The 10 candidates are crystals with the rock-salt structure, and the aim is a lattice thermal conductivity at 300 K of 13 W/(m K) within 1 W/(m K). Calculations use PET-OMAD-S in UPET, one candidate per run. Earlier calculations give the following values of transverse speed of sound for the candidates.

| candidate | transverse speed of sound (km/s) |
|---|---|
| BaS | 2.33 |
| CaO | 4.71 |
| BaSe | 2.01 |
| MgS | 4.48 |
| NaF | 3.36 |
| CaS | 3.87 |
| ZnO | 3.20 |
| SrSe | 2.40 |
| CaSe | 2.87 |
| SrS | 2.93 |

Earlier results for crystals with the rock-salt structure show that those with a higher transverse speed of sound mostly have a higher lattice thermal conductivity at 300 K. This was used to guide the choice. The search starts with BaS, for which a lattice thermal conductivity at 300 K of 6 W/(m K) is obtained. The value lies below the target. A higher transverse speed of sound is therefore sought, and NaF, at 3.36 km/s, gives 13 W/(m K). This crystal is the one sought, and the search ends.